### Which biaxial strain in the (0001) plane gives the wanted minimum direct gap for AlBN2 (R3m)

The task is to find the biaxial strain in the (0001) plane at which the minimum direct gap of AlBN2 (R3m) reaches 3.76 eV, within 0.01 eV. Calculations with PBEsol in VASP 6.6.1 answer it. Only -2, -1, 0, +1 and +2 % can be used. Other settings are not available for runs.

The search starts at 0 %. The result is 3.81 eV. The value is too high. With only one run, the right direction is unclear. The second run, at -2 %, gives 3.69 eV. A linear estimate from the last two runs points to about -0.8 %. The closest setting that can be used is -1 %. The result there is 3.76 eV. The result meets the target of 3.76 eV within the tolerance. The search stops after three runs.